### Finding the pressure that gives AlGaPN (R3m) the mean nearest-neighbour distance we want

At which pressure does AlGaPN (R3m) reach a mean nearest-neighbour distance of 2.0266 Å, within 0.0020 Å? I worked this out with PBE calculations in ABINIT 10.8.3. Runs are possible at 0, 2.5, 5 and 10 GPa and at no setting in between.

Starting at 0 GPa, the calculation gave 2.0504 Å. With the current value too high, and given that pressure usually brings the atoms closer together, the sensible next step was 2.5 GPa. It produced 2.0372 Å. A linear estimate from the last two runs gives about 4.5 GPa. Running at 5 GPa, the nearest setting available, gave 2.0253 Å. Since that falls inside the tolerance, no further runs were needed. In total it took three runs.